Using MACE-MPA-0+D3(BJ) in MACE, we vary the share of O replaced by S for ZnAg2SiO4 (Pc) until its lattice parameter c comes to 9.09 Å, within 0.09 Å. Runs are possible only at the following settings: 0, 25, 62.5, 87.5 and 100 %.

The search begins with a run at 100 %, which gives 10.09 Å.

Since the first run already used a setting at the edge of the range and gave too high a value, only one direction is left. The run with 62.5 % gives 9.94 Å.

The last step went the right way but not far enough, so we go further, to 0 %. It gives 8.83 Å.

A straight line through the last two runs reaches the target at about 15 %. The nearest available setting is 25 %, which gives 9.26 Å.

The search stops without a setting that hits 9.09 Å within the tolerance. The results for the neighbouring settings 0 % and 25 % bracket the target, and 25 % is the closer of the two, at 9.26 Å. A linear estimate places the target at roughly 15 %.